## Finding the thickness of a film with (110) faces that gives Pt (fcc) a chosen mean nearest-neighbour distance

At which thickness of a film with (110) faces does the mean nearest-neighbour distance of Pt (fcc) reach 2.6362 Å, to within 0.0040 Å? We answer this with PBEsol calculations in the unnamed code. Runs are possible only at the following settings: 4.2, 9.7, 15.2 and 20.8 Å.

Our first run is at 15.2 Å. It yields 2.7083 Å. We are above the target and cannot yet tell which way to move, so we run at 9.7 Å. The result is 2.6742 Å.

Still short of the target, so we move on to 4.2 Å, which gives 2.6364 Å. The result lies within the tolerance, and the search is done after three runs.